We look for the strain along [001] under uniaxial stress that brings the transverse strain of WMoO5 (I4mm) to −0.207 % within 0.020 %, calculating with PBEsol in VASP 6.6.1. The possible settings for a run are limited to -1, -0.5, +0.5 and +1 %, so the answer has to be found among these values.

At +0.5 %, the starting point, the calculation gives −0.109 %.

Because a crystal that is stretched in one direction usually shrinks across it, a result that is too high tells us which side to search next. The protocol takes +1 % and obtains −0.220 %.

This value satisfies the tolerance, so the protocol stops at this point.

An exact value of −0.207 % would, by interpolation, lie at about +0.941 %.